# Dependence of the strain normal to the plane of GaAlAs2 (P-4m2) on biaxial strain in the (001) plane

Calculations with PBEsol in VASP are used to determine the biaxial strain in the (001) plane at which GaAlAs2 (P-4m2) has a strain normal to the plane of 0.9 %, within 0.2 %. Runs can be carried out at -1.6, -0.8, +0.8 and +1.6 %, and at no other settings.

At +0.8 %, the initial calculation yields -0.8 %.
As the result is too low and a crystal that is stretched in a plane usually gets thinner across it, the search moves to -0.8 %. That run gives 0.8 %.
This lies within the tolerance, and the search ends.